Which of 11 crystals that contain phosphorus has a Debye temperature of 237.52 K, within 10.00 K? To find out, we calculate the Debye temperature with PET-MAD-S 1.6 in UPET, one candidate at a time.

We can start from earlier results, which give the following values of volume per atom for the candidates.

\begin{tabular}{lr}
\hline
candidate & volume per atom (Å³) \\
\hline
AlIn2As2P (I-4m2) & 25.6 \\
Al3P2N (P3m1) & 16.9 \\
ZnPdP4 (Pc) & 17.0 \\
TaNbAsP (Cm) & 16.7 \\
In4AsP2N (P-42m) & 23.4 \\
TaNb3AsP3 (Cm) & 16.3 \\
In4As3P (Pmm2) & 27.7 \\
Al2In3P5 (R3m) & 23.6 \\
Zr4GeP7 (Pm) & 17.1 \\
Al5SbP4 (Imm2) & 22.1 \\
In5Sb2As2P (R3m) & 30.3 \\
\hline
\end{tabular}

Among crystals that contain phosphorus, a larger volume per atom has mostly gone together with a lower Debye temperature in earlier results. That helps decide which candidate to try.

First up is Al2In3P5, and its Debye temperature is 349.64 K.

The result is above the target, so we turn to a crystal with a larger volume per atom, namely In4As3P (27.7 Å³), which gives 238.92 K.

With this result, the search is over: this is the crystal we wanted, found after two runs.